Calculations with VASP at the PBEsol level are employed to determine the pressure at which the Debye temperature of AlIr (CsCl type) equals 389.3 K within 2.0 K. Because runs can be performed only at 0, 2.5, 5 and 10 GPa, the discussion that follows is confined to these settings.

At 0 GPa, the initial calculation yields 381.6 K.

A value that is too low at the very end of the range leaves only the settings on one side to be tried, and the search accordingly moved to 2.5 GPa, where the result was 389.7 K. Since this meets the target of 389.3 K within the tolerance, the search ended here, having required two runs in all.